Determination of the pressure at which BiFeO3 (R3c) attains a target change in volume per atom

To locate the pressure giving a change in volume per atom of -7.03 % (within 0.30 %) for BiFeO3 (R3c), a series of PET-OMat-S calculations was run in UPET 0.3.1. The grid of settings comprised 2.5, 5, 7.5 and 10 GPa only.

The search began at 10 GPa, where the value was -7.73 %.

The starting run was made at the end of the available range, and its value was too low. Only settings on one side were left, and 7.5 GPa was tried next. It gave -6.10 %.

The settings 7.5 GPa and 10 GPa are neighbours, and the target of -7.03 % lay between their results. Neither result fell within the tolerance, so the search ended without a match. The closest was 10 GPa at -7.73 %. A linear estimate between the two put the target near 8.9 GPa.